This protocol describes a search for the biaxial strain in the (111) plane at which the band gap of GaP (zinc blende) equals 1.501 eV within 0.020 eV. All runs use PBE+D4 in VASP 6.6.1. The calculations used structures that had first been relaxed with PBEsol. For this question, only the settings -3, -2, -1 and 0 % are open to us in the runs.

At 0 %, the first calculation gives 1.585 eV. The first run used a setting at one end of the available range, and its result came out too high. Only settings on one side are left to try, so the next run uses −1 %. It gives 1.504 eV. That is close enough to the target, and no further run is needed.